**Matching a wanted Young's modulus within crystals of space group Cm**

Among 10 crystals of space group Cm, find one with a Young's modulus of 411 GPa (tolerance 10 GPa). Calculations: PBE in the unnamed code, one candidate per run. The volume per atom of every candidate is already known from previous calculations:

| candidate | volume per atom (Å³) |
|---|---|
| Al2GaAs2P | 22.627 |
| W2MoN3 | 10.297 |
| AlInSbP | 27.961 |
| AlGaIn2P4 | 23.476 |
| In6SbAs3P2 | 29.552 |
| Al3InSb2P2 | 26.537 |
| Sn4Te2SeS5 | 27.559 |
| ScAl2GaIn2N6 | 13.162 |
| Si2SnC3 | 12.347 |
| Ti4SN4O | 17.146 |

For crystals of space group Cm, previous calculations show volume per atom and Young's modulus mostly moving in opposite directions: a larger volume per atom, a lower Young's modulus. The choice follows from that. Starting with In6SbAs3P2: 64 GPa. Too low. A smaller volume per atom should help, so the next candidate is W2MoN3, with a volume per atom of 10.297 Å³. It gives 417 GPa. This crystal fits, so the search stops.